Finding the pressure that gives ReWTe4 (P-6m2) a chosen lattice parameter c

We seek the pressure at which ReWTe4 (P-6m2) has a lattice parameter c of 13.21 Å, to within 0.03 Å, and we use rev-vdW-DF2 in Quantum ESPRESSO to find it. The calculations cover only the settings 0, 1.5, 3 and 6 GPa.

We start the search at 0 GPa, which gives 13.78 Å. So far the value is too high. Given that pressure usually shortens the lattice parameters, the search turns to 3 GPa, where the calculation yields 13.35 Å. We continue in the same direction, since the last step does not go far enough, and run at 6 GPa. This gives 13.20 Å. With 13.20 Å at 6 GPa, we reach the target. The search takes three runs in all. An interpolation between the runs puts the exact value of 13.21 Å near 5.80 GPa.